This search looked for a longitudinal speed of sound of 2.50 km/s, within 0.10 km/s, among 10 crystals of two elements. The longitudinal speed of sound was computed candidate by candidate with PET-OMAD-S in UPET.

Each candidate's mean nearest-neighbour distance, as obtained in earlier calculations, is given in the following table.

```
candidate	mean nearest-neighbour distance (Å)
V2B (CdI2 type)	2.09
Al3Rh (P-6m2)	2.59
Ta5Mo (Cmmm)	2.77
VMo (Cmmm)	2.59
CsH (rock salt)	3.13
LiF (wurtzite)	1.86
LiGa (Fd-3m)	2.66
RuSb2 (Pnnm)	2.62
Ti4W5 (P-3m1)	2.65
Ca2Pb (antifluorite)	3.26
```

The search drew on earlier results for crystals of two elements, in which a larger mean nearest-neighbour distance mostly coincided with a lower longitudinal speed of sound. The first calculation, for Ti4W5, returned 4.20 km/s. Above target, so the search moved to a larger mean nearest-neighbour distance: CsH (3.13 Å) gave 2.23 km/s. Below target, so the search moved to a smaller mean nearest-neighbour distance: Ta5Mo (2.77 Å) gave 3.92 km/s. Across three runs, the closest result was 2.23 km/s, obtained for CsH. The search rule and these results indicated that the wanted crystal should have a mean nearest-neighbour distance between 2.77 Å and 3.13 Å. None of the untried candidates fell between these values, so the search ended without a match.